In this part I wanted to find out at which pressure the density of Ge2SeS (R-3m) reaches 5.25 g/cm³, within 0.02 g/cm³. To answer this I ran calculations with r2SCAN in VASP. My calculations are limited to the settings 0, 2, 4 and 6 GPa.

My first run, at 0 GPa, gave 5.10 g/cm³. The value so far was too low. Since pressure raises the density, I moved to 4 GPa, which gave 5.38 g/cm³.

I drew a straight line through my last two results, which crosses the target near 2.1 GPa. The nearest setting available was 2 GPa, giving 5.25 g/cm³. Since this lies within the tolerance, I took it as the final result and stopped.